The task was to find the pressure at which the mean nearest-neighbour distance of AlNiCu (Imma) reached 2.4329 Å, within 0.0010 Å. This was answered with calculations using r2SCAN in the unnamed code. Runs could be carried out only at 0, 1.5, 3, 4.5 and 6 GPa.

A first run was made at 0 GPa. It gave 2.4596 Å.
So far the value had been too high. It is established that pressure usually brings the atoms closer together, so 3 GPa was chosen for the next run, and it gave 2.4459 Å.
From the last two runs, a linear estimate placed the target near 5.8 GPa. We used the closest available setting, 6 GPa, and obtained 2.4332 Å.
This was close enough to the target, and we stopped the search at that point.